Among 8 crystals that contain vanadium, one is sought whose maximum atomic spin moment equals 1.034 μB within 0.050 μB. The candidates are calculated one after the other with optB86b-vdW in VASP 6.6.1. Prior to the calculations, each crystal structure had been relaxed with PBE.

The density of states near the Fermi level of each candidate is known from earlier calculations and is listed below.

<table>
<tr><th>candidate</th><th>DOS within 0.2 eV of the Fermi level (states/eV per atom)</th></tr>
<tr><td>Ba2ZrVS6 (P-3m1)</td><td>0.360</td></tr>
<tr><td>Sr2ZrVS6 (P-3m1)</td><td>0.371</td></tr>
<tr><td>VFeNiGe (F-43m)</td><td>1.132</td></tr>
<tr><td>ZrVPb2S6 (P-3m1)</td><td>0.337</td></tr>
<tr><td>VFeIrGe (F-43m)</td><td>0.808</td></tr>
<tr><td>V2Te3 (R-3)</td><td>1.042</td></tr>
<tr><td>HfV2O6 (P-3m1)</td><td>0.578</td></tr>
<tr><td>Ca2ZrVS6 (P-3m1)</td><td>0.389</td></tr>
</table>

The choice is guided by earlier results for crystals that contain vanadium: where the density of states near the Fermi level is higher, the maximum atomic spin moment is mostly larger as well. The first crystal calculated is VFeIrGe, with a result of 1.650 μB. The result lies above the target. The next choice is therefore HfV2O6, whose density of states near the Fermi level of 0.578 states/eV per atom is lower. Its result is 1.121 μB. As the value exceeds the target, the next candidate should have a lower density of states near the Fermi level. This is Ca2ZrVS6, at 0.389 states/eV per atom, which gives 0.521 μB. Since the required density of states near the Fermi level should lie between 0.389 states/eV per atom and 0.578 states/eV per atom, as the results and the guiding rule indicate, and since no untried candidate has a density of states near the Fermi level in that interval, the search closes without a result. The closest value found was HfV2O6's, 1.121 μB.